Using the unnamed code with r2SCAN, we search for the uniaxial strain along z at which the pressure of GaP (zinc blende) equals 2.8 GPa, allowing 0.1 GPa. Runs can be performed at -3, -2.5, -2, -1.5, -1 and −0.5 %, but not at any intermediate setting.

We start at −1 %, which gives 0.9 GPa. Given that stretching a crystal lowers the pressure in it, we step from a result that is too low to −1.5 %. There we find 1.4 GPa. A straight line through the last two runs reaches the target at about −2.90 %. The nearest available setting, −3 %, gives 2.8 GPa. This matches the target of 2.8 GPa within the tolerance, so the search ends.